## Search among films with (100) faces for a target ionisation energy

The ionisation energy of 14 films with (100) faces is calculated one by one with PBE in VASP until one comes to 5.82 eV within 0.20 eV. Earlier calculations give the band gap of each candidate, listed below.

```
candidate,crystal structure,film,band gap (eV)
MgZnF4(100),Cmmm,6.7 Å,4.3
NaZnSb(100),P4/nmm,8.9 Å,0.2
Na5Br4Cl(100),I4/mmm,6.3 Å,3.3
Tl2Ag2AsCl(100),Pmn2_1,9.2 Å,0.5
YZnAsO(100),P4/nmm,7.9 Å,0.9
K2PdAs2(100),Cmcm,13.2 Å,0.3
TiGeO4(100),Cmmm,6.5 Å,2.4
Sc5InN6(100),C2/m,13.7 Å,0.3
ZrO2(100),–,"9 Å, Zr at the surface",2.9
Rb2S3(100),Cmc2_1,3.8 Å,1.6
AlGa2SbP2(100),I-4m2,8.1 Å,0.7
NaBiS2(100),Fdd2,4.1 Å,2.2
SiGe2(100),Pmn2_1,"4.0 Å, H-capped",2.0
In5Sb2As3(100),Imm2,9.0 Å,0.7
```

In earlier results for films with (100) faces, those whose band gap is larger mostly have a higher ionisation energy. The selection follows this rule, restricted to films with (100) faces. ZrO2(100) comes first and gives 5.08 eV. The result falls short of the target. Next is Na5Br4Cl(100), whose band gap is larger at 3.3 eV, and it gives 5.69 eV. This matches the target of 5.82 eV within the tolerance, so the crystal is the one looked for.